Hunting for a particular change in volume per atom among point defects in crystals that contain titanium

We look for a crystal with a change in volume per atom of 3.9 %, within 0.4 %, among 14 point defects in crystals that contain titanium, calculating one candidate after another with rSCAN in VASP.

Previous calculations supply the distance to the site's neighbours of all the candidates, gathered in the table below.

```
candidate   crystal structure                                             defect  mean distance to neighbours (Å)
Hf3TiCN3                 P4mm                                           16.7% Nb                             2.25
ZrTiVN3                  P3m1                                           16.7% Cl                             2.70
Hf3TiN4                  R-3m                                              25% C                             2.26
Ti6C5N                  P-3m1                                           16.7% Hf                             2.25
TiMoN2                  P-6m2                                             25% Nb                             2.20
Zr2TiPdSi4                 Pm                                             25% Ga                             2.70
Hf4TiN5                  R-3m                                              20% C                             2.21
ZrTiN2                   R-3m                                              25% W                             2.17
ZrHf2Ti2N5             I4/mmm                                              20% O                             2.25
TiO2                   rutile  12.5% In, +1.2% biaxial strain in the (001) plane                             2.13
TiTaSi4                P2_1/m                                           6.25% Bi                             2.78
TiTaNbN3                P-6m2                                             25% Bi                             2.80
Ti2SiGe                  C2/m                                             25% As                             2.89
Zr2Hf2TiN5               R-3m                                              20% B                             2.33
```

Previous results for point defects in crystals that contain titanium suggest a useful rule: where the distance to the site's neighbours is larger, the change in volume per atom is mostly larger too. The search makes use of this. First up is TiMoN2 with 25% Nb: its change in volume per atom comes out at 1.4 %. Too low, so we turn to a larger distance to the site's neighbours, choosing Zr2Hf2TiN5 with 20% B (2.33 Å), which gives 4.1 %. This crystal is the one the search set out to find.